Screening crystals of space group P4mm by formation energy

I look for a formation energy of -1.206 eV/atom, within 0.050 eV/atom, among 14 crystals of space group P4mm. The calculations are done with r2SCAN+rVV10 in VASP 6.6.1, one crystal at a time.

The table below lists the mean nearest-neighbour distance of every candidate, taken from earlier calculations.

```
candidate   mean nearest-neighbour distance (Å)
ZnCdCuO3                                   2.03
MgSn5O6                                    2.15
CdGeSe2                                    2.73
CdGeO2                                     2.07
CdPbSe2                                    2.77
MgSn5S6                                    2.65
MgGeO3                                     1.86
Cd4TeSeS2                                  2.68
Na2Cu2TeSe                                 2.72
V2TeI2O                                    2.53
GeSnI2O2                                   2.57
CuSnO2                                     2.00
CdSnBr2O2                                  2.45
MgSn5Se6                                   2.78
```

I rely on a pattern seen earlier for crystals of space group P4mm: those with a larger mean nearest-neighbour distance mostly show a higher formation energy. My first choice is MgGeO3, with a result of -2.126 eV/atom. Since the value lies below the target, I choose a crystal with a larger mean nearest-neighbour distance. This is CdSnBr2O2 (2.45 Å), which gives -1.191 eV/atom. The result for CdSnBr2O2 is -1.191 eV/atom, which meets the target of -1.206 eV/atom after two runs.